Among 11 films with (311) faces, the aim was to find one with a surface energy of 2.695 J/m² within 0.100 J/m². The surface energy was calculated for one candidate at a time with PET-OMAD-S in UPET.

Values of the mean nearest-neighbour distance from earlier calculations are given for all candidates in the table that follows.

| candidate | crystal structure | film | mean nearest-neighbour distance (Å) |
|---|---|---|---|
| Pd(311) | fcc | 10.5 Å | 2.6690 |
| W(311) | bcc | 3.8 Å | 2.4589 |
| SrB6(311) | Pm-3m | 3.8 Å | 1.8242 |
| LiCd(311) | Fd-3m | 7.8 Å | 2.7411 |
| Nb(311) | bcc | 5.5 Å | 2.6903 |
| Sr(311) | bcc | 8.0 Å | 3.9396 |
| Ru(311) | fcc | 13.5 Å | 2.5856 |
| Al(311) | fcc | 6.1 Å | 2.7741 |
| Rh(311) | fcc | 12.5 Å | 2.6104 |
| Al2Pt(311) | antifluorite | 10.7 Å | 2.4837 |
| In(311) | fcc | 9.7 Å | 3.1484 |

Among films with (311) faces, earlier results showed that the surface energy was mostly lower where the mean nearest-neighbour distance was larger, and candidates were chosen accordingly.

For LiCd(311), the first crystal calculated, the result was 0.804 J/m². Since the value fell short of the target, the next candidate had a smaller mean nearest-neighbour distance. This was W(311) (2.4589 Å), which gave 3.787 J/m². According to a linear estimate, the target corresponded to a mean nearest-neighbour distance of about 2.5622 Å. The next candidate was Ru(311) (2.5856 Å), which gave 3.289 J/m². The next candidate, Nb(311), was chosen for its larger mean nearest-neighbour distance of 2.6903 Å, because the previous value was too high. It gave 2.550 J/m². The next candidate, Rh(311), was chosen for its smaller mean nearest-neighbour distance of 2.6104 Å, because the previous value was too low. It gave 2.661 J/m². With this result, the crystal that was looked for had been found.